### Screening crystals of space group I-42m for a chosen band gap

I go through 10 crystals of space group I-42m one by one, calculating the band gap with SCAN in VASP, until one is within 0.2 eV of 3.8 eV. The structures were relaxed beforehand with r2SCAN, not with the method used here.

I already have the mean atomic mass for each of them:

\begin{tabular}{lr}
\hline
candidate & mean atomic mass (u) \\
\hline
KLaSn2O6 & 51.1 \\
Ag2HgSiTe4 & 119.4 \\
Hg4Te3Se & 158.0 \\
CaHf2PbO6 & 70.0 \\
HfSn3O8 & 55.2 \\
Zn4Te3Se & 90.4 \\
LuY2ScO6 & 49.4 \\
CaLi2SiO4 & 18.3 \\
CdAu2GeTe4 & 136.2 \\
KLaHf2O6 & 63.1 \\
\hline
\end{tabular}

I go by a trend from earlier results for crystals of space group I-42m: the ones with a higher mean atomic mass mostly have a smaller band gap. I begin with KLaHf2O6 and get 4.5 eV. That is above the target. I move to a higher mean atomic mass and take CaHf2PbO6 (70.0 u), which gives 3.8 eV. This crystal meets the target of 3.8 eV, and the search is over.